At what share of Cd replaced by Hg does Cd5Te4Se (I-4) reach a formation energy of -0.20 eV/atom, within 0.01 eV/atom? Calculations with PBEsol in VASP can answer that, as follows. The set of settings is fixed at 0, 20, 60, 80 and 100 %, and runs outside that set are not possible.

At 100 % the result is -0.15 eV/atom.

At an end of the range, the first value was too high. There is nothing further out to try, so the search steps inward to 80 %, where the value is -0.20 eV/atom. That is within tolerance of the target, so the search stops here.